Which of 9 crystals of two elements has a maximum zone-centre phonon frequency without LO shift of 233.3 cm⁻¹, within 20.0 cm⁻¹? I calculated the maximum zone-centre phonon frequency without LO shift for one candidate at a time, using PBEsol in GPAW. The volume per atom for each candidate, from earlier calculations:

```
candidate    structure  volume per atom (Å³)
NbH2          fluorite                 7.647
PbSb            P4/mmm                30.257
HfTe2        CdI2 type                28.552
Fe3Pd       Cu3Au type                12.471
YPb3        Cu3Au type                27.597
ZnO           P4_2/mnm                12.344
BeCu2      cubic Laves                11.834
V2Al            I4/mmm                13.912
HfO          rock salt                11.621
```

The choice of candidates rests on earlier results for crystals of two elements: those with a larger volume per atom mostly have a lower maximum zone-centre phonon frequency without LO shift.

The search begins with ZnO, whose maximum zone-centre phonon frequency without LO shift is 569.3 cm⁻¹. That is too high, so the next candidate has a larger volume per atom: YPb3, at 27.597 Å³. It gives 124.5 cm⁻¹. Too low. I moved to a smaller volume per atom with V2Al (13.912 Å³), which gives 354.3 cm⁻¹. The search is finished without a match. Going by the results so far and the rule that guided the search, the volume per atom of the wanted crystal should lie between 13.912 Å³ and 27.597 Å³, and none of the untried candidates lies in that range. The closest result was that of YPb3, at 124.5 cm⁻¹. This took three runs in total.